**Screening films with (11-20) faces for a chosen surface energy**

This section records a search among 14 films with (11-20) faces for one with a surface energy of 0.892 J/m², within 0.100 J/m². Each candidate was calculated in turn with PBEsol in Quantum ESPRESSO.

The table below lists the mean nearest-neighbour distance of each candidate, taken from earlier calculations.

| candidate | crystal structure | film | mean nearest-neighbour distance (Å) |
|---|---|---|---|
| TiP(11-20) | P6_3/mmc | 8.6 Å | 2.374 |
| LiCoSeO(11-20) | R3m | 6.3 Å | 1.950 |
| AlGa4As5(11-20) | R3m | 4.0 Å | 2.396 |
| Nb2CN(11-20) | P-6m2 | 4.5 Å | 2.096 |
| Al5NiCuPt2(11-20) | P3m1 | 6.1 Å | 2.425 |
| BaSrI2F2(11-20) | R-3m | 6.4 Å | 2.820 |
| ZrHfC2(11-20) | R-3m | 8.2 Å | 2.239 |
| MgZn2P2(11-20) | P-3m1 | 3.9 Å | 2.391 |
| Zr3HfN4(11-20) | P-6m2 | 4.7 Å | 2.107 |
| CoNi(11-20) | WC type | 4.9 Å | 2.371 |
| Mg2SeS(11-20) | R-3m | 7.5 Å | 2.483 |
| Li2Ag2BrCl3(11-20) | R3m | 9.5 Å | 2.414 |
| Ba2N(11-20) | R-3m | 7.8 Å | 2.494 |
| LiTaO3(11-20) | R3c | 5.1 Å | 1.856 |

For films with (11-20) faces, earlier results indicate that a larger mean nearest-neighbour distance mostly goes with a smaller value of surface energy, and I chose the candidates with this in mind. A first run for Al5NiCuPt2(11-20) gives 1.465 J/m². Since the result is too high, the next candidate has a larger mean nearest-neighbour distance. I chose Ba2N(11-20) (2.494 Å), which gives 0.246 J/m². The linear estimate from the last two results is a mean nearest-neighbour distance of about 2.457 Å. Among the remaining crystals, Mg2SeS(11-20) with 2.483 Å is nearest, and its result is 0.833 J/m². This crystal is the one I was looking for.